Among 8 crystals of space group P2_1/c, we want one with a shear modulus of 58.6 GPa, accepting a deviation of up to 2.0 GPa. The candidates are run one by one with PET-OMat-S in UPET. For each candidate, the volume per atom is known from previous calculations, as listed below.

| candidate | volume per atom (Å³) |
|---|---|
| MgAs4 | 24.05 |
| IrMoO4 | 11.43 |
| CdNiSb4 | 24.81 |
| CoPdGe2 | 14.84 |
| TiO2 | 9.97 |
| ScNbO4 | 11.30 |
| CoAgAs4 | 17.99 |
| ZnCuS4 | 17.17 |

For crystals of space group P2_1/c, previous results suggest that the volume per atom and the shear modulus tend to move in opposite directions: a larger volume per atom mostly means a lower shear modulus. The search makes use of this.

The first candidate is CoAgAs4, and its shear modulus comes out as 42.7 GPa.

Too low. We therefore moved to a smaller volume per atom and took CoPdGe2, with 14.84 Å³. It yields 58.3 GPa.

This is within the tolerance, so this crystal is the one sought.